Using GPAW with GLLB-SC, runs at several settings were made to find the biaxial strain in the (0001) plane at which the minimum direct gap of Ga2AsP (R3m) is 1.210 eV, within 0.020 eV. The geometries were not relaxed as part of these calculations, but had been relaxed beforehand with PBE. Only the settings 0, +0.75, +1.5 and +2.25 % were available for the runs.

I started with a run at 0 %, which gives 1.415 eV.

Run one used an end setting and came out too high. That leaves settings on one side only. Next is +1.5 %, which gives 1.204 eV.

Since this result lies within the tolerance, the search was complete after two runs.

Interpolation between the runs places exactly 1.210 eV at roughly +1.457 %.